**Screening films that contain tungsten by ionisation energy**

This memo tracks a search through 8 films that contain tungsten for an ionisation energy of 7.24 eV, within 0.09 eV. Each candidate is run separately with r2SCAN in VASP 6.6.1. The crystal structures had been relaxed beforehand with PBEsol.

We already have the band gap of every candidate from earlier calculations. The table sums it up.

```
candidate      crystal structure                   film  band gap (eV)
AlWN2(11-20)                P3m1                  5.9 Å          0.447
NiWO4(001)                  P2/c                  4.9 Å          1.901
MgWO4(001)                  P2/c                  9.9 Å          3.578
WO3(100)                  P4/ncc                  7.9 Å          1.997
Hf2WO6(010)                    –  8 Å, W at the surface          2.035
Sr2ZnWO6(010)             P2_1/c                  8.4 Å          2.568
Zr3W2O10(110)                  –  7 Å, W at the surface          0.792
MnWO4(001)                  P2/c                  7.5 Å          1.316
```

Among films that contain tungsten, those with a larger band gap mostly have a higher ionisation energy as well, judging by earlier results. That shapes which candidate we try.

The first candidate is WO3(100), and its ionisation energy comes out at 8.94 eV. Too high. Next is Zr3W2O10(110), whose band gap is smaller at 0.792 eV, and it gives 5.24 eV. A linear estimate from the last two points lands at about 1.443 eV for band gap. The closest remaining candidate is MnWO4(001) (1.316 eV), which gives 5.59 eV. Since the value is too low, we try NiWO4(001), which has a larger band gap of 1.901 eV. Result: 7.23 eV. This crystal fits the requirement, which wraps up the search after four runs.